Search among crystals that contain sulfur by density

Among 11 crystals that contain sulfur, the aim is a density of 6.48 g/cm³ within 0.06 g/cm³. Candidates are calculated one after another with PBE in VASP. The mean atomic mass, already known, is listed for each candidate below.

\begin{tabular}{lr}
\hline
candidate & mean atomic mass (u) \\
\hline
Cd3SnSe2S2 (P3m1) & 85 \\
ZnCd3Se3S (Pm) & 84 \\
Zn3CdTe2S2 (P-4m2) & 78 \\
Zn3HgSeS3 (P3m1) & 71 \\
LaLuSO2 (P3m1) & 76 \\
Mg3Cd3TeS5 (P31m) & 58 \\
Zn6Te2Se3S (P3m1) & 76 \\
Cd3Se2S (Cc) & 88 \\
Cd3HgSeS3 (P3m1) & 89 \\
BeHg2SeS2 (P3m1) & 92 \\
Pb6Te3SeS2 (P31m) & 147 \\
\hline
\end{tabular}

For crystals that contain sulfur, earlier results point to a trend: a higher mean atomic mass mostly comes with a higher density. The choice of candidates follows it. First comes Cd3Se2S, whose density comes out as 5.12 g/cm³. With the value below the target, BeHg2SeS2 is tried next for its higher mean atomic mass of 92 u. The result is 6.50 g/cm³. This is the crystal that was looked for, and the search ends here.